Goal of this workflow: among 13 crystals that contain gallium, find one whose density is within 0.2 g/cm³ of 5.5 g/cm³. The candidates are calculated one at a time in VASP 6.6.1 at the PBEsol level. For every candidate the mean atomic mass is known in advance, as shown here.

```
candidate,mean atomic mass (u)
AlGa6P4N3 (R3m),43.7
GaIn2Sb2As (C2),103.0
GaInAsP (R3m),72.6
ScGaSi2O7 (C2),25.7
Al2GaCd3As3Se3 (Cm),76.9
La2Ga4NiPd (Amm2),90.2
GaIn4B3N8 (P3m1),42.1
Ga5SbAs2P2 (R3m),68.2
Ga2InAs3 (Pm),79.8
AlGa4BP6 (Cm),41.9
BaGa3Pt (I4mm),108.3
VGaPt2 (Heusler),127.7
AlGaFe4B4 (Cmmm),36.3
```

The search draws on a trend seen in earlier results for crystals that contain gallium: a higher mean atomic mass mostly comes with a higher density.

1. We start with Ga5SbAs2P2, which gives 5.0 g/cm³.
2. The result is below the target. Next is GaInAsP, whose mean atomic mass is higher at 72.6 u, and it comes out at 5.0 g/cm³.
3. Below target. Going to a higher mean atomic mass, we calculate Al2GaCd3As3Se3 (76.9 u) and get 5.1 g/cm³.
4. We need to go up, so we try Ga2InAs3, whose mean atomic mass of 79.8 u is higher. The calculation gives 5.4 g/cm³.

This crystal meets the target within the tolerance. The search took four runs in total.